The task is to find the biaxial strain in the (0001) plane that gives Si7Ge (R3m) a mean nearest-neighbour distance of 2.3546 Å within 0.0010 Å. Each run is a PBEsol calculation in Quantum ESPRESSO. The set of possible settings is fixed: -1.6, -0.8, 0, +0.8 and +1.6 %.

I started at −0.8 %, which gives 2.3487 Å.

So far the value is too low. The next setting follows from the fact that stretching a crystal usually moves its atoms apart, which points to 0 %. Its result is 2.3551 Å. With this result inside the tolerance, the search is complete after two runs.